Finding the strain along [010] under uniaxial stress at which Pt8SeS7 (P1) has the desired uniaxial stress

At what strain along [010] under uniaxial stress does the uniaxial stress of Pt8SeS7 (P1) reach -0.64 GPa, within 0.06 GPa? This is determined by calculations with GFN1-xTB in tblite. Only the settings -1.6, -0.8, +0.8 and +1.6 % are available for runs.

The first run, at +1.6 %, gives 0.59 GPa. It is known that more stretching needs more tensile stress. With the current value too high, this points to +0.8 % as the next setting, which gives 0.28 GPa. By a linear estimate from the last two runs, the target lies near -1.57 %. The closest available setting, -1.6 %, gives -0.61 GPa. Since this is within the tolerance, the search is closed, having taken three runs in total.